Which pressure gives CsPbF3 (cubic perovskite) the density we want

You want to know what pressure brings the density of CsPbF3 (cubic perovskite) to 7.75 g/cm³, give or take 0.10 g/cm³. I find out with PBEsol in the unnamed plane-wave code. Keep in mind that the setup allows -2, 0, 1.8, 4.2, 9, 18, 30, 45 and 60 GPa and nothing else.

The first run, at 4.2 GPa, gives 6.39 g/cm³. The value so far is too low. Since pressure raises the density, I move to 18 GPa, which gives 7.44 g/cm³.

The last step goes the right way but not far enough, so I move on to 30 GPa. It gives 8.10 g/cm³. Although 7.75 g/cm³ falls between the results for the neighbouring settings 18 GPa and 30 GPa, neither of them comes within the tolerance, so the search ends without a match. Of the two, 18 GPa comes closest with 7.44 g/cm³, and interpolating linearly between them puts the target near 23.6 GPa.